## Screening films that contain hafnium for a required electron affinity

Among 12 films that contain hafnium, we want the one whose electron affinity lies within 0.1 eV of 2.0 eV. We calculate the electron affinity for one candidate at a time with PBE, using GPAW. Structural relaxation was done separately, with PBEsol, ahead of the calculations reported here. Previous calculations provide the band gap for every candidate:

| candidate | crystal structure | film | band gap (eV) |
|---|---|---|---|
| Zr3Hf2O10(001) | – | 8 Å, Hf at the surface | 3.054 |
| Zr4HfO10(101) | I4/m | 8.5 Å | 3.795 |
| BaLaHfBiO6(001) | – | 9 Å, Bi at the surface | 2.809 |
| Hf3TiO8(010) | Immm | 10.1 Å | 2.230 |
| Hf3Ti2O10(100) | – | 9 Å, Ti at the surface | 1.576 |
| BaLaYHfO6(001) | – | 9 Å, Y at the surface | 3.244 |
| ZrHf2O6(010) | – | 8 Å, Zr at the surface | 1.915 |
| Cs2HfCl6(110) | Fm-3m | 10.9 Å | 4.097 |
| CaHfO2F2(11-20) | R3m | 7.4 Å | 4.161 |
| HfSiC2(11-20) | R3m | 11.5 Å | 0.481 |
| Hf2In2O7(010) | C2/m | 13.5 Å | 2.660 |
| HfO2(001) | rutile | 8.0 Å | 3.211 |

We rely on a trend seen earlier for films that contain hafnium: where the band gap is larger, the electron affinity is mostly smaller. This helps decide which candidate comes next.

First up is BaLaYHfO6(001), with a calculated electron affinity of 1.5 eV. To bring the value up toward the target, we try a smaller band gap. BaLaHfBiO6(001), at 2.809 eV, gives 2.4 eV. According to a straight line through the two most recent results, the target corresponds to a band gap of about 3.002 eV. The candidate closest to this value is Zr3Hf2O10(001), with 3.054 eV, and it produces 2.3 eV. That is above the target, so the next candidate should have a larger band gap: HfO2(001), whose band gap is 3.211 eV. It gives 2.0 eV. That meets the requirement, and this crystal is the one the search was after. The search took four runs.